A screen of crystals of space group R-3m that contain oxygen for a desired density

Which of 12 crystals of space group R-3m that contain oxygen reaches a density of 3.399 g/cm³, within 0.100 g/cm³? To answer this, the density is calculated with r2SCAN+D4 in the unnamed code, one candidate after another.

For all candidates the mean atomic mass is known in advance, as the following table shows.

```
candidate,mean atomic mass (u)
LiAlO2,16.5
CsTe2O6,53.8
LaCuO2,58.6
MgZnO2,30.4
AlCuO2,30.6
Mg3ZnO4,25.3
Zn2GaIn3O8,48.1
GaIn3Cd2O8,54.8
Mg2GaIn3O8,42.2
GaCuO2,41.3
CsS2O6,32.6
NaAlO2,20.5
```

Among crystals of space group R-3m that contain oxygen, a higher mean atomic mass has mostly gone together with a higher density in earlier results, which provides a guide for the search.

The search opens with LaCuO2, for which the density comes to 5.420 g/cm³. Because the value exceeds the target, CsS2O6 is tried next, since its mean atomic mass of 32.6 u is lower. It returns 4.913 g/cm³. With the value too high, the next choice is LiAlO2, which has a lower mean atomic mass of 16.5 u and gives 3.457 g/cm³. This crystal thus meets the target of 3.399 g/cm³, which concludes the search.